NbSnS4 (P2/m): lattice parameter c controlled by share of S replaced by Se

The target is a lattice parameter c of 6.445 Å for NbSnS4 (P2/m), to within 0.020 Å. The setting varied is share of S replaced by Se, and each run uses PBE+D3(BJ) in VASP. Calculations are available only at the following settings: 0, 25, 50, 75 and 100 %.

Starting at 50 % yields 6.639 Å. This is too high. A single run does not show which way to go, so a second run is made at 75 %. It gives 6.714 Å. The direction was wrong. At 25 %, on the other side, the result is 6.565 Å. A further step in the same direction, to 0 %, returns 6.441 Å. The search is complete after four runs, since the result lies within the tolerance.

The table below gives every run in the sequence in which it was performed.

```
share replaced (%)  c (Å)
50                  6.639
75                  6.714
25                  6.565
0                   6.441
```